Finding the biaxial strain in the (0001) plane that gives TiSiC2 (R3m) a chosen minimum optical phonon frequency

The task here is to find the biaxial strain in the (0001) plane that brings the minimum optical phonon frequency of TiSiC2 (R3m) to 157.54 cm⁻¹, with a tolerance of 0.80 cm⁻¹. The answer comes from calculations with PBEsol using GPAW 26.7.0. Calculations are available only at the following settings: -1, 0, +1 and +2 %.

We start at 0 % and obtain 163.61 cm⁻¹.

This is too high, and a single run does not show which way to go. So a second run is made at −1 %. It gives 157.67 cm⁻¹.

The result lies within the tolerance, so no further runs are needed.